**Protocol: the pressure needed for a target volume per atom of Ag (fcc)**

Using VASP 6.6.1 with PBEsol, I determine at which pressure the volume per atom of Ag (fcc) is 16.222 Å³, to within 0.050 Å³. The set of settings I can compute is fixed to 0, 3, 6 and 9 GPa, and no other setting can be checked.

My first calculation is at 9 GPa, with a result of 15.596 Å³.

The last run left the value too low. Given that pressure lowers the volume per atom, the next setting should be 3 GPa. With it I get 16.231 Å³.

With this the target is met, and I close the search after two runs.

Interpolating between the runs, I would expect exactly 16.222 Å³ at about 3.09 GPa.